# Selection of chlorine-doped crystals by change in volume per atom

The question addressed here is which of 14 chlorine-doped crystals has a change in volume per atom of 6.047 %, within 0.200 %. The change in volume per atom is calculated for one candidate at a time with r2SCAN in VASP 6.6.1.

Previous calculations have established the distance to the site's neighbours of each candidate, and these values are summarized in the table.

| candidate | crystal structure | defect | mean distance to neighbours (Å) |
|---|---|---|---|
| Zr2Sn2Se3S5 | Cm | Cl-doped, cell of 24 atoms | 2.801 |
| BeTe | zinc blende | Cl-doped, cell of 54 atoms | 2.554 |
| YScO3 | R32 | Cl-doped, cell of 30 atoms | 2.643 |
| ZnS | wurtzite | Cl-doped, cell of 36 atoms | 2.534 |
| MgZnTe2 | P-4m2 | Cl-doped, cell of 32 atoms | 2.827 |
| MgZnW2O8 | P2 | Cl-doped, cell of 24 atoms | 2.344 |
| RuO2 | P4_2/mnm | Cl-doped, cell of 24 atoms | 2.217 |
| TiTaC2 | R-3m | Cl-doped, cell of 28 atoms | 2.466 |
| Zr2SnC | P6_3/mmc | Cl-doped, cell of 32 atoms | 2.512 |
| YS | rock salt | Cl-doped, cell of 32 atoms | 2.904 |
| Nb4Ag2O11 | R3c | Cl-doped, cell of 34 atoms | 2.601 |
| Ba2SrSn3O9 | P-3m1 | Cl-doped, cell of 30 atoms | 2.533 |
| Cd3Hg3Te4S2 | Pm | Cl-doped, cell of 24 atoms | 2.977 |
| SrCa4S5 | R-3m | Cl-doped, cell of 30 atoms | 2.980 |

Among chlorine-doped crystals, previous calculations indicate that a larger distance to the site's neighbours generally accompanies a smaller change in volume per atom. The search is directed accordingly. For Cl-doped Cd3Hg3Te4S2, the first candidate, the change in volume per atom is found to be 0.102 %. Because this value is below the target, the next calculation concerns Cl-doped MgZnW2O8, whose distance to the site's neighbours is smaller, at 2.344 Å. It returns 5.876 %. This crystal thus satisfies the condition of the search, which ends here.